This search looks for the number of layers at which the minimum direct gap of WMoO4 (Cm) equals 1.76 eV, to within 0.02 eV. All runs are done with r2SCAN+D3(BJ) in the unnamed code. The search is limited to the settings 1, 2, 3 and 5 layers, since runs are possible there and nowhere else.

The first setting is 1 layer, and it gives 1.97 eV. An end setting was tried first, and the value it gave lies above the target. The remaining candidates are therefore all on one side. 3 layers is next and yields 1.68 eV.

The target is enclosed by the runs at 1 layer and 3 layers. The next run, at 2 layers, lies between them and gives 1.76 eV. This result is close enough to the target, so no further run is needed.